# Reaching a target mean nearest-neighbour distance in Ti2VCrC4 (C2/m) by varying the biaxial strain in the (100) plane

This study searches for the biaxial strain in the (100) plane that brings the mean nearest-neighbour distance of Ti2VCrC4 (C2/m) to 2.0624 Å, to within 0.0020 Å, using PBEsol calculations in VASP 6.6.1. Runs can be performed at -1.6, -0.8, 0, +0.8 and +1.6 %, and at no settings in between.

At 0 %, the first calculation gives a value of 2.0697 Å. At this point the result is too high. It is known that stretching a crystal usually moves its atoms apart. This points the search toward -0.8 %, where the value is 2.0620 Å. This meets the target of 2.0624 Å within the tolerance, so the search stops after two runs. Interpolation between the calculated runs gives about -0.758 % as the setting for exactly 2.0624 Å.